Searching films with (100) faces for a target work function

Using AM05 in SIESTA, we calculate the work function of 14 films with (100) faces one by one until we find a value within 0.08 eV of 4.25 eV.

The table below lists the mean nearest-neighbour distance of each candidate, taken from earlier calculations.

```json
[
  {"candidate": "Mg3Zn5Al2(100)", "crystal structure": "–", "film": "8 Å, Al at the surface", "mean nearest-neighbour distance (Å)": 2.69},
  {"candidate": "WMoSi2Ge2(100)", "crystal structure": "–", "film": "8 Å, Ge at the surface", "mean nearest-neighbour distance (Å)": 2.59},
  {"candidate": "WMoSi4(100)", "crystal structure": "–", "film": "8 Å, Si at the surface", "mean nearest-neighbour distance (Å)": 2.52},
  {"candidate": "WO2(100)", "crystal structure": "rutile", "film": "12.5 Å", "mean nearest-neighbour distance (Å)": 1.94},
  {"candidate": "Al2WMoSi2(100)", "crystal structure": "–", "film": "8 Å, Al at the surface", "mean nearest-neighbour distance (Å)": 2.58},
  {"candidate": "Mg3Zn5Cd2(100)", "crystal structure": "–", "film": "8 Å, Cd at the surface", "mean nearest-neighbour distance (Å)": 2.73},
  {"candidate": "Ti3Nb3S2O10(100)", "crystal structure": "–", "film": "10 Å, S at the surface", "mean nearest-neighbour distance (Å)": 2.01},
  {"candidate": "Mg3Zn5In2(100)", "crystal structure": "–", "film": "8 Å, In at the surface", "mean nearest-neighbour distance (Å)": 2.75},
  {"candidate": "Y2AlNi2(100)", "crystal structure": "Immm", "film": "8.3 Å", "mean nearest-neighbour distance (Å)": 2.56},
  {"candidate": "ZnAl4Cu(100)", "crystal structure": "I422", "film": "9.3 Å", "mean nearest-neighbour distance (Å)": 2.51},
  {"candidate": "HfPtSi2(100)", "crystal structure": "Pmn2_1", "film": "4.1 Å", "mean nearest-neighbour distance (Å)": 2.49},
  {"candidate": "Ti3Nb3Se2O10(100)", "crystal structure": "–", "film": "10 Å, Se at the surface", "mean nearest-neighbour distance (Å)": 2.03},
  {"candidate": "InNi2Sb(100)", "crystal structure": "Pmn2_1", "film": "5.7 Å", "mean nearest-neighbour distance (Å)": 2.55},
  {"candidate": "TiNbO4(100)", "crystal structure": "–", "film": "10 Å, O at the surface", "mean nearest-neighbour distance (Å)": 1.92}
]
```

Earlier results for films with (100) faces show that those with a larger mean nearest-neighbour distance mostly have a smaller work function. We use this to guide the choice of the next candidate.

First up is WO2(100), with a calculated work function of 5.79 eV. Since the value is too high, the next choice is InNi2Sb(100), whose mean nearest-neighbour distance of 2.55 Å is larger. It yields 4.32 eV. This crystal falls within the tolerance of the target, so the search ends with it.